Among 9 crystals that contain palladium, which one has a volume per atom close to 12.26 Å³? We accept anything within 0.40 Å³. Each run is a BLYP calculation in SIESTA. Each candidate comes with a known mean atomic mass. The table shows these values.

```
candidate   structure  mean atomic mass (u)
Be5Pd           F-43m                  25.2
ScTaPd2Si2        R3m                  82.5
La2ZnPd        P4/mmm                 112.4
ScTaPd2Ge2        R3m                  97.3
Co3Pd            C2/m                  70.8
PdCu3N          Pm-3m                  62.2
Cu6PdRhN2      P4/mmm                  61.9
ScTaPd2Sn2        R3m                 112.7
ScTaPd2Pb2        R3m                 142.2
```

Earlier results for crystals that contain palladium show a trend. Those with a higher mean atomic mass mostly have a larger volume per atom. We use this to guide the choice. First up is ScTaPd2Si2, which gives 18.85 Å³. The value is above the target. Next comes a crystal with a lower mean atomic mass: PdCu3N, at 62.2 u. Its result is 12.36 Å³. This is close enough to 12.26 Å³. So this crystal is the one we wanted.